Calculations with HSE06@PBE in GPAW are used to find which of 15 crystals that contain indium reaches a band gap of 2.289 eV, within 0.200 eV. We go through the candidates one by one. These results rest on structures relaxed with PBEsol, which is another method than the one used here. The mean atomic mass of every candidate is known beforehand and is shown below.

| candidate | mean atomic mass (u) |
|---|---|
| In2CdS4 (I-4) | 67.2 |
| AlIn4BN6 (P3m1) | 48.4 |
| Al3InAs4 (I-42m) | 61.9 |
| Cs2AlInCl6 (Fm-3m) | 62.0 |
| Al2GaInO6 (P-3m1) | 33.5 |
| In2BN3 (P3m1) | 47.1 |
| AlIn2F9 (P-3m1) | 35.6 |
| MgIn2GeO6 (R3) | 42.3 |
| Al2InAs3 (I-4m2) | 65.6 |
| Al2InB5N8 (I-4m2) | 20.9 |
| Al5Ga3In2N10 (Pm) | 35.7 |
| Al3InN4 (P6_3mc) | 31.5 |
| AlInSe3 (R3c) | 75.7 |
| Al4GaIn3O12 (R3) | 35.7 |
| TaNbIn2O8 (P2) | 52.6 |

Earlier results for crystals that contain indium show that those with a higher mean atomic mass mostly have a smaller band gap. We use this to guide the choice.

First in line is MgIn2GeO6. The calculated band gap is 3.660 eV.

Too high. To bring the value down, we move to a higher mean atomic mass. The next candidate is TaNbIn2O8 with 52.6 u, and it gives 5.266 eV.

With TaNbIn2O8 we moved away from the target, not toward it. The mean atomic mass is a guide, not a rule, so the search continues. We are above the target, so the next crystal should have a higher mean atomic mass. AlInSe3 fits, with 75.7 u, and gives 0.992 eV.

The last two results define a straight line. It reaches the target at a mean atomic mass of roughly 68.7 u, so we take In2CdS4, with 67.2 u. The result is 2.414 eV.

That value is near enough to the target, and we stop here with this crystal.